The aim was to find the biaxial strain in the (001) plane at which the in-plane stress of TiNbSi2 (Cmmm) reached −5.4 GPa, within 0.5 GPa. This was answered with LAK calculations in VASP. Runs were possible only at the following settings: -2.4, -1.2, +1.2 and +2.4 %.

The run at +2.4 % came first and gave 4.6 GPa. The value so far was too high. Since more stretching needs more tensile stress, the next run used −1.2 %, which gave −2.7 GPa. A straight line through the last two runs reached the target at about −2.5 %. The nearest setting available, −2.4 %, gave −5.2 GPa. That met the target of −5.4 GPa within the tolerance, so the search stopped.